## Which of the crystals that contain tungsten has the formation energy I want?

My aim was a crystal with a formation energy of -2.2066 eV/atom, within 0.1000 eV/atom, chosen from 13 crystals that contain tungsten. I calculated each candidate's formation energy in turn with r2SCAN in VASP 6.6.1.

The table below lists the mean nearest-neighbour distance for every candidate, taken from earlier calculations.

| candidate | structure | mean nearest-neighbour distance (Å) |
|---|---|---|
| NbW2MoSi8 | P2/m | 2.62 |
| TaWO4 | P-42_1m | 2.00 |
| CoPd2W2Si4 | P3m1 | 2.39 |
| Al3W2MoO12 | C2/m | 1.89 |
| ReW7 | P-4m2 | 2.59 |
| Zr3WMo2N6 | P3m1 | 2.23 |
| TaNbWP3 | Cm | 2.49 |
| AgW | Pmma | 2.69 |
| TiWN | Cm | 2.08 |
| AgW3 | Fm-3m | 2.76 |
| CsWN2F | P4/mmm | 2.23 |
| TaW2Mo | C2/m | 2.75 |
| Ti3VW2N6 | Amm2 | 2.11 |

Among crystals that contain tungsten, earlier results suggest that a larger mean nearest-neighbour distance mostly goes with a higher formation energy. That gave me a way to choose. I started with TiWN, which gives -0.9478 eV/atom. The value is too high, so the next candidate has a smaller mean nearest-neighbour distance: Al3W2MoO12, at 1.89 Å, giving -2.6914 eV/atom. A straight line through the last two results puts the target at a mean nearest-neighbour distance of about 1.94 Å. Of the remaining candidates, TaWO4 comes nearest (2.00 Å), and it gives -2.4462 eV/atom. After three runs, the search ends without a match. Going by the results so far and the rule I used to steer the search, the crystal I was after should have a mean nearest-neighbour distance between 2.00 Å and 2.08 Å. Yet none of the candidates I had not tried falls in that range. The closest I came was TaWO4, at -2.4462 eV/atom.